**Tuning the band gap of BaSrTi2O6 (Fm-3m) by shear strain between [110] and [001]**

This search concerned the shear strain between [110] and [001] needed for BaSrTi2O6 (Fm-3m) to reach a band gap of 1.67 eV, within 0.01 eV. The band gap was calculated with PBE, using Quantum ESPRESSO 7.5. Runs could be performed only at 0, +1.5, +3 and +4.5 %.

Starting at 0 %, the first result was 1.80 eV. At the outermost setting the value was too high. This left the settings on one side only, and of these +1.5 % was taken next. It gave 1.76 eV. A linear estimate from the last two runs put the target at about +4.9 %, so the next run was made at the nearest available setting, +4.5 %. It gave 1.67 eV. This was within the tolerance, and the search ended there.